Calculations with EAM in LAMMPS, made one candidate at a time, are used to find which of 14 crystals that contain nickel reaches a Young's modulus of 139 GPa, within 3 GPa.

Here are the candidates alongside their mean nearest-neighbour distance, as found in earlier calculations.

| candidate | structure | mean nearest-neighbour distance (Å) |
|---|---|---|
| CoNi2Pd3 | Amm2 | 2.597 |
| CoNi2Mo | F-43m | 2.534 |
| Fe2NiPt | R3m | 2.528 |
| Ni2AgAu | P2/m | 2.692 |
| Fe2Co3Ni3 | Fmmm | 2.508 |
| NiPd | P3m1 | 2.586 |
| Co2Ni2PdPt3 | Pmm2 | 2.568 |
| NiPd | NiAs type | 2.643 |
| FeCo4Ni | P3m1 | 2.505 |
| Fe2Co3Ni6Pt | Pm | 2.477 |
| NiAg | P4/mmm | 2.731 |
| NiCu2Pt | R-3m | 2.528 |
| FeNi2Pt | F-43m | 2.466 |
| Fe2Ni3Pt3 | P-4m2 | 2.550 |

Earlier results for crystals that contain nickel show that those with a larger mean nearest-neighbour distance mostly have a lower Young's modulus, which helps to guide the choice.

We start with Ni2AgAu, which gives 102 GPa. Too low, so we turn to a smaller mean nearest-neighbour distance, choosing Co2Ni2PdPt3 (2.568 Å), which gives 168 GPa. A straight line through the last two results puts the target at a mean nearest-neighbour distance of about 2.622 Å. The nearest of the remaining candidates is NiPd (NiAs type), at 2.643 Å, and it gives 118 GPa. Joining the last two results with a straight line gives a mean nearest-neighbour distance of about 2.611 Å for the target, and among the remaining crystals CoNi2Pd3 (2.597 Å) lies nearest. Its result is 129 GPa. Since the value is below the target, a crystal with a smaller mean nearest-neighbour distance comes next. NiPd (P3m1), whose mean nearest-neighbour distance is 2.586 Å, yields 138 GPa. This crystal is the one the search set out to find.